A density of 4.64 g/cm³ is wanted, within 0.20 g/cm³. The candidates are 15 crystals of space group R3c that contain sulfur. Each is calculated in turn, with PBEsol in VASP.

The candidates are listed below, with their known mean atomic mass.

| candidate | mean atomic mass (u) |
|---|---|
| NaSbS3 | 48.2 |
| TaAgS3 | 77.0 |
| LiTaS3 | 56.8 |
| Na3AsS3 | 34.3 |
| Cu3AsS3 | 51.7 |
| AlInS3 | 47.6 |
| Au3SbS3 | 115.5 |
| Li3SbS3 | 34.1 |
| GaInS3 | 56.1 |
| FeSbS3 | 54.8 |
| VAgS3 | 51.0 |
| K3SbS3 | 47.9 |
| SiSnS3 | 48.6 |
| Na3SbS3 | 41.0 |
| Cu3SbS3 | 58.4 |

Among crystals of space group R3c that contain sulfur, a higher mean atomic mass has mostly been found together with a higher density. The choice of candidates is guided by this.

The search begins with Au3SbS3. It gives 9.04 g/cm³. Too high a value is found. Next comes Cu3SbS3, whose mean atomic mass is lower, at 58.4 u. The result is 5.40 g/cm³. From a straight line through the last two results, about 46.5 u is expected for the mean atomic mass. AlInS3 is nearest among those left, with 47.6 u. It gives 4.11 g/cm³. A straight line through the last two results puts the target at a mean atomic mass of about 52.0 u. Of the crystals left, Cu3AsS3 comes nearest, with 51.7 u. It gives 5.01 g/cm³. The result is too high. A lower mean atomic mass is therefore sought. K3SbS3 is chosen (47.9 u), and it gives 2.73 g/cm³. The result is too low. A higher mean atomic mass is therefore sought. VAgS3 is chosen (51.0 u), and it gives 4.75 g/cm³. With this crystal, the search is complete after six runs.